At which biaxial strain in the (0001) plane does the density of In2CuGeO6 (P-6m2) reach 6.62 g/cm³, within 0.01 g/cm³? I answer this with PBEsol calculations in VASP 6.6.1. Runs are available at -2.4, -1.2, 0, +1.2 and +2.4 % and at no other setting.

I start at 0 % and get 6.55 g/cm³. The value so far is too low. Since stretching a crystal usually lowers its density, I know which side to search on, and I try -2.4 % next. It gives 6.69 g/cm³. I fit a straight line to the last two runs and read off about -1.2 %. The run at -1.2 %, the nearest available setting, gives 6.62 g/cm³. This meets the target of 6.62 g/cm³ within the tolerance, and the search stops.